In this example, the biaxial strain in the (010) plane is sought at which the density of Si4Ge3Sn2C3 (Cm) reaches 4.862 g/cm³, within 0.010 g/cm³. The question is answered by calculations with PET-OMat-S in UPET. It should be kept in mind that runs are possible at -2.4, -1.2, 0, +1.2 and +2.4 % and at no other settings.

The first run is made at 0 %, and a value of 4.796 g/cm³ is obtained. The result obtained so far is too low. This can be corrected by using the fact that stretching a crystal usually lowers its density. On that basis -1.2 % is chosen, giving 4.862 g/cm³. This is within the tolerance, so the search is complete.